Which of 10 crystals that contain germanium reaches a Debye temperature of 332 K, within 7 K? To answer this, I computed the Debye temperature of one candidate at a time with PBEsol in the unnamed code.

From earlier calculations, I compiled the volume per atom of all candidates, as listed below.

\begin{tabular}{lrr}
\hline
candidate & structure & volume per atom (Å³) \\
\hline
SiGeSnN4 & P2\_1/m & 13.002 \\
GeSn2Te4 & C2/m & 30.142 \\
Zn2SiGeSb4 & I-4 & 27.550 \\
Zn3SiGe2P6 & C2 & 19.328 \\
BaAlGe & P-6m2 & 27.476 \\
CuGeAsSe & R3m & 21.447 \\
CuAg3Ge4P4S4 & R3m & 20.469 \\
NiPdSiGe & Pmc2\_1 & 13.796 \\
Ge2SnPbSe4 & P4/mmm & 24.739 \\
Ga4SiGeS2 & I-4 & 21.607 \\
\hline
\end{tabular}

I chose candidates using a trend seen in earlier results for crystals that contain germanium: those with a larger volume per atom mostly have a lower Debye temperature.

1. My first calculation was for Zn2SiGeSb4, giving 260 K.
2. That is too low. Moving to a smaller volume per atom, I calculated Ge2SnPbSe4, whose volume per atom is 24.739 Å³, and found 269 K.
3. This is too low, so I turned to a crystal with a smaller volume per atom: CuGeAsSe, whose volume per atom is 21.447 Å³. It gave 269 K.
4. The result lies below the target, which calls for a smaller volume per atom. I took Zn3SiGe2P6, at 19.328 Å³, and its calculation gave 444 K.
5. A straight line through the last two results puts the target at a volume per atom of about 20.684 Å³. Of the remaining candidates, CuAg3Ge4P4S4 comes closest, at 20.469 Å³, and it gave 287 K.

The search did not yield a crystal with the target value of 332 K. From the trend in my results and the rule I followed, the volume per atom of such a crystal should lie between 19.328 Å³ and 20.469 Å³, but no candidate that I have not yet computed falls there. The closest was CuAg3Ge4P4S4, with 287 K.